## Screening crystals of space group P6_3/mmc that contain rhenium for a chosen lattice parameter c

The task is to find, among 9 crystals of space group P6_3/mmc that contain rhenium, a crystal with a lattice parameter c of 8.90 Å, give or take 0.05 Å. We compute the candidates one by one with PET-MAD-S 1.6 in UPET.

Known values of the mean atomic mass for the candidates:

| candidate | mean atomic mass (u) |
|---|---|
| ZrRe2 | 155 |
| BeReN2 | 56 |
| MgReN2 | 60 |
| Re | 186 |
| YRe2 | 154 |
| Re2N | 129 |
| Re2C | 128 |
| ReB2 | 69 |
| HfRe2 | 184 |

Among crystals of space group P6_3/mmc that contain rhenium, mean atomic mass and lattice parameter c mostly move in opposite directions: a higher mean atomic mass tends to mean a smaller lattice parameter c. This guides our choice. For HfRe2, the first candidate, the lattice parameter c is 8.63 Å. This is too low, so we pick a crystal with a lower mean atomic mass: YRe2, at 154 u. It gives 8.87 Å. This is the crystal we wanted. We stop here.